Finding the pressure that gives Ba2ZrSnO6 (Fm-3m) a target band gap

Using the unnamed code with r2SCAN+rVV10, we search for the pressure at which Ba2ZrSnO6 (Fm-3m) has a band gap of 5.12 eV, to within 0.02 eV. Runs can be done at 0, 1.5, 3 and 4.5 GPa, but not at any setting in between or beyond.

At 4.5 GPa, the first result is 5.21 eV.
The value from the first run, taken at one end of the settings, is too high. Settings on one side are all that is left to try. Next comes 3 GPa, giving 5.11 eV.
This result is close enough, so no further runs are needed.
If we interpolate between the runs, the value of exactly 5.12 eV falls at about 3.15 GPa.